The shear strain between [11-20] and [1-100] that gives WMo3N4 (P-6m2) a chosen mean nearest-neighbour distance

For WMo3N4 (P-6m2), the aim is to locate the shear strain between [11-20] and [1-100] at which the mean nearest-neighbour distance equals 2.1503 Å within 0.0005 Å. The runs below were done with PBE in VASP 6.6.1. For this question the available runs cover 0, +1.12, +2.25 and +3.38 % only.

The search begins at 0 %, where the result is 2.1614 Å. Too high at the extreme setting, so the next run moves inward. At +2.25 % the result is 2.1540 Å. A straight line through the last two runs reaches the target at about +3.4 %. The nearest available setting is +3.38 %, which gives 2.1506 Å. This meets the target of 2.1503 Å within the tolerance, and the search is complete.